# Finding a crystal of chosen Debye temperature among crystals that contain hafnium

Among 14 crystals that contain hafnium, the task is to find a crystal whose Debye temperature is 344.25 K to within 10.00 K. The Debye temperature is calculated with r2SCAN, in the unnamed code, candidate by candidate. The candidates are listed below with their mean atomic mass, which is already known.

```
candidate           mean atomic mass (u)
CaMgHf2P4 (P4/mmm)                  68.2
HfTiSi4 (F222)                      56.4
Zr3HfN4 (I4/mmm)                    63.5
BaSrHfTiO6 (Pmm2)                   54.7
ScHfN2 (P4/mmm)                     62.9
HfNbN (P3m1)                        95.1
ZrHf3Si8 (Cm)                       70.9
HfBe5 (P6/mmm)                      37.3
HfZn3AlGa2 (C2/m)                   77.3
Zr2HfNbN4 (I-4m2)                   63.7
Hf3InN4 (Pm-3m)                     88.3
HfTiO4 (I4_1md)                     48.4
HfTi2C3 (P-3m1)                     51.7
ZrHf2C2N (P-3m1)                    81.0
```

Among crystals that contain hafnium, a higher mean atomic mass has mostly gone with a lower Debye temperature in earlier results. The choice follows this.

A first calculation, for CaMgHf2P4, gives 416.50 K. Above target. Next is HfZn3AlGa2, whose mean atomic mass is higher, at 77.3 u. It returns 344.42 K. The search ends with this crystal, which meets the target after two runs.